# Crystals that contain phosphorus: screening for a given effective hole mass

I looked for a crystal among 13 crystals that contain phosphorus with an effective hole mass of 0.254 mₑ, give or take 0.020 mₑ. Each candidate was calculated in turn with PBEsol in Quantum ESPRESSO. For each candidate, the minimum direct gap from earlier calculations is as follows.

| candidate | minimum direct gap (eV) |
|---|---|
| Al4InP5 (R3m) | 1.96 |
| AlGaSbP (R3m) | 0.38 |
| Mg3ZnSi4P8 (P1) | 1.53 |
| AlGaB2P4 (P-42m) | 0.61 |
| Al6AsP5 (P-4m2) | 1.36 |
| Li2P2C (I4/mmm) | 0.89 |
| SiP2O7 (P6_3/m) | 6.06 |
| Na4HgP2 (R-3m) | 1.08 |
| Al3In4As4P3 (R3m) | 0.42 |
| Ga2In3P5 (C2) | 0.95 |
| Al2AsP (Cm) | 1.60 |
| AlGa2InP4 (Amm2) | 1.31 |
| Al4GaAs2P3 (R3m) | 1.61 |

Among crystals that contain phosphorus, a larger minimum direct gap has mostly gone with a larger effective hole mass in earlier results, so I let that guide which candidate to try.

I began with Al4InP5 and got 0.360 mₑ.

Since the result is above the target, I picked Al4GaAs2P3, with a smaller minimum direct gap of 1.61 eV. Its result is 0.263 mₑ.

This is the crystal I was looking for, so the search ends here.